For GaIn3SbP3 (R3m), the biaxial strain in the (0001) plane giving a density of 5.213 g/cm³ within 0.007 g/cm³ is located by calculations with LDA in VASP 6.6.1. Runs can be performed at -1.5, -1, -0.5 and 0 %, and at no other setting.

Starting at 0 %, the calculation returns 5.131 g/cm³. It is known that stretching a crystal usually lowers its density. As the value was too low, the search moved to -0.5 %, and the result was 5.165 g/cm³.

A straight line through the last two runs reaches the target at about -1.21 %. The nearest available setting is -1 %, which gives 5.200 g/cm³. The result approached the target without reaching it. The next run, at -1.5 %, continues in that direction and gives 5.236 g/cm³. The target of 5.213 g/cm³ falls between the results for -1.5 % and -1 %, which are neighbouring settings. Both results miss it by more than the tolerance. The nearest is -1 %, which gives 5.200 g/cm³. On a straight line between the two, the target corresponds to roughly -1.18 %.